# Candidates among crystals that contain tellurium for a wanted minimum direct gap

I looked for a minimum direct gap of 3.21 eV, within 0.07 eV, among 8 crystals that contain tellurium. Each candidate was calculated in turn, using GLLB-SC in GPAW 26.7.0. All crystal structures come from an earlier relaxation with HSE06.

The table lists the mean atomic mass of each candidate. These values were known beforehand.

```
candidate  structure  mean atomic mass (u)
AlCuTe2        I-42d                    86
Ga2Te5          I4/m                   111
InCuTe2        I-42d                   108
Mg3CdTe4       P-43m                    87
Mg3HgTe4       P-43m                    98
Mg3ZnTe4       P-43m                    81
PbTe       rock salt                   167
ZnTe          P6_3mc                    96
```

For crystals that contain tellurium, earlier results show a clear trend. A higher mean atomic mass usually means a smaller minimum direct gap. So I picked candidates with that in mind.

The first run was for AlCuTe2. It gave a minimum direct gap of 2.42 eV.

The value was too low, so the next candidate needed a lower mean atomic mass. Mg3ZnTe4 has 81 u. Its result was 3.18 eV.

That matches 3.21 eV within the tolerance. This is the one. It took two runs.